# Tuning the band gap of ZnGeP2 (chalcopyrite) by isotropic strain

The aim was to find the isotropic strain at which the band gap of ZnGeP2 (chalcopyrite) came to 0.90 eV, within 0.01 eV. The runs used PBEsol in the unnamed code. Only a fixed set of settings was available for the simulations: -3, -2.25, -1.5, -0.75 and 0 %.

The initial run was made at 0 % and gave 1.07 eV.
Since the first run, at one end of the settings, had landed too high, the remaining candidates all lay on one side of it. The calculation at −0.75 % followed and returned 1.03 eV.
A straight line through the last two runs reached the target at about −3.19 %. The nearest available setting was −3 %, which gave 0.91 eV.
That was close enough to 0.90 eV, and the search ended after three runs.